Calculations with PBEsol in VASP are used to find the biaxial strain in the (001) plane at which the in-plane stress of MnIr3 (P6_3/mmc) comes to 9.133 GPa, within 1.000 GPa. The available runs cover -2, -1, +1 and +2 % and nothing in between.

We start at -1 % and obtain -7.080 GPa. So far the result is too low, and more stretching needs more tensile stress. That points the search toward +1 %, where the value becomes 6.180 GPa. That step went the right way but not far enough, so the next run goes further, to +2 %. It gives 11.354 GPa. The search ends without a match. The target, 9.133 GPa, falls between the results for +1 % and +2 %, two adjacent settings, yet both miss it by more than the tolerance. The nearest result is 11.354 GPa, from +2 %. Drawing a straight line between the two results puts the target at roughly +1.6 %.